Strain along [001] under uniaxial stress as a control parameter for the transverse strain of CrTl2Ni3Se4 (P-4m2)

At which strain along [001] under uniaxial stress does the transverse strain of CrTl2Ni3Se4 (P-4m2) come to −0.19 %, within 0.03 %? This is determined from PBE calculations carried out in VASP. Only the settings -1, -0.5, +0.5 and +1 % are accessible to the calculations.

At −1 %, the first calculation yields 0.27 %. The current value is too high. It is known that a crystal that is stretched in one direction usually shrinks across it. The search therefore moves to −0.5 %, which yields 0.13 %.

Linear estimation from the last two results places the target near +0.64 %. The closest setting available is +0.5 %, where the value is −0.20 %. With this result inside the tolerance, the search ends.